## Screening crystals of space group R-3 for a target band gap

This search covers 11 crystals of space group R-3 and targets a band gap of 2.464 eV within 0.200 eV. The band gap is calculated for each candidate in turn, with PBEsol in GPAW. We start from the mean nearest-neighbour distance of the candidates, as found in earlier calculations.

| candidate | mean nearest-neighbour distance (Å) |
|---|---|
| CaMo6S8 | 2.421 |
| CaZnC2O6 | 1.478 |
| La3Ir2 | 2.922 |
| Li2TaSbO6 | 1.982 |
| MgGeO3 | 1.910 |
| Ba2LaTaO6 | 2.179 |
| NiF3 | 1.843 |
| Li2NbOsS6 | 2.360 |
| Mo6SbTe8 | 2.708 |
| LiNbCl6 | 2.377 |
| La3Ni2 | 2.795 |

In earlier results for crystals of space group R-3, candidates with a larger mean nearest-neighbour distance were mostly those with a smaller band gap. This informs which one we try next. Starting with Li2NbOsS6, we obtain a band gap of 0.000 eV. The result is below the target. Next is NiF3, with a smaller mean nearest-neighbour distance of 1.843 Å, giving 0.272 eV. The value is too low, and CaZnC2O6, having a smaller mean nearest-neighbour distance of 1.478 Å, is therefore examined. It gives 4.041 eV. No crystal matching the target of 2.464 eV was found. Following the search rule, the results point to a mean nearest-neighbour distance between 1.478 Å and 1.843 Å, yet no untried candidate lies in that interval. The closest result was for CaZnC2O6, at 4.041 eV.